Which of 15 films with (10-10) faces had a surface energy of 2.71 J/m², within 0.10 J/m²? We calculated one candidate after another with PET-MAD-S 1.6 in UPET 0.3.1. The mean nearest-neighbour distance of each candidate was known from earlier calculations:

| candidate | crystal structure | film | mean nearest-neighbour distance (Å) |
|---|---|---|---|
| AlAs(10-10) | wurtzite | 13.9 Å | 2.425 |
| ZrTaB2(10-10) | R-3m | 4.8 Å | 2.091 |
| Ta2NbN3(10-10) | P-62m | 4.5 Å | 1.999 |
| Al2In(10-10) | CdI2 type | 15.9 Å | 2.806 |
| Hf3Sb2S3(10-10) | P-62m | 12.5 Å | 2.542 |
| TaMoN2(10-10) | P-3m1 | 7.5 Å | 2.113 |
| CaLi2(10-10) | P6_3/mmc | 5.3 Å | 3.169 |
| ZnGeN2(10-10) | R-3m | 5.1 Å | 1.900 |
| TiMoN2(10-10) | P-3m1 | 4.9 Å | 2.043 |
| V2WC3(10-10) | P-62c | 12.8 Å | 2.080 |
| Sc2VN3(10-10) | P-3m1 | 8.0 Å | 2.030 |
| LiCdCu2(10-10) | P6_3/mmc | 11.0 Å | 2.500 |
| NbC(10-10) | P6_3/mmc | 12.8 Å | 2.119 |
| ThNa2F6(10-10) | P-62m | 15.6 Å | 2.249 |
| NbMoAs2(10-10) | P-3m1 | 8.6 Å | 2.501 |

Among films with (10-10) faces, earlier results had shown that the surface energy was mostly lower where the mean nearest-neighbour distance was larger. We used this to pick candidates.

We started with V2WC3(10-10), which gave 3.64 J/m².

Too high: the next choice was AlAs(10-10), whose mean nearest-neighbour distance was larger at 2.425 Å. The result was 0.75 J/m².

Following a straight line through the last two points to a mean nearest-neighbour distance of about 2.191 Å, we chose ThNa2F6(10-10) (2.249 Å). The result was 0.37 J/m².

ThNa2F6(10-10) did not follow the rule of thumb, and its result moved away from the target. The mean nearest-neighbour distance was clearly not all that mattered, and we kept going. Since the result was too low, we chose ZrTaB2(10-10), with a smaller mean nearest-neighbour distance of 2.091 Å. It gave 2.72 J/m².

With this result the crystal was identified, and the search was complete.